# Screening crystals that contain tin by elastic constant C12

Here the target is an elastic constant C12 of 85.9 GPa, within 3.0 GPa. There are 14 crystals that contain tin to choose from. We work through them one at a time with PET-OMAD-S in UPET 0.3.1. Each candidate's volume per atom is already known from earlier work. Here they are.

| candidate | structure | volume per atom (Å³) |
|---|---|---|
| SiSnPb2P4 | I-4 | 24.45 |
| Ge4SnPb | I-4m2 | 27.59 |
| ScPd2Sn | Heusler | 17.08 |
| KLaSn2Te6 | P4/mmm | 36.64 |
| MgAgPdSn | F-43m | 17.43 |
| Li2CuSn | F-43m | 14.95 |
| MgSnN2 | R3m | 14.06 |
| Sn3N4 | P6_3/m | 16.59 |
| Ge4SnPb3 | I-42m | 30.89 |
| SnC | rock salt | 13.33 |
| Si2Ge4SnPb | P3m1 | 25.48 |
| Ag3Sn | Cu3Au type | 18.17 |
| Si4SnC5 | P3m1 | 11.40 |
| In7Au4Sn | P-43m | 23.46 |

Among crystals that contain tin, a larger volume per atom mostly goes with a lower elastic constant C12. We use this to choose the next candidate.

The first candidate is Li2CuSn. Its elastic constant C12 comes out at 47.1 GPa. The value falls short. We choose Si4SnC5 next, since its volume per atom, 11.40 Å³, is smaller. It gives 101.3 GPa. The last two results, joined by a straight line, point to a volume per atom of roughly 12.41 Å³. Next: SnC (13.33 Å³), result 93.4 GPa. A straight line through the last two results puts the target at a volume per atom of about 15.16 Å³. Of the candidates left, MgSnN2 comes nearest, at 14.06 Å³, and it gave 86.5 GPa. So this crystal is the one sought. We stop here.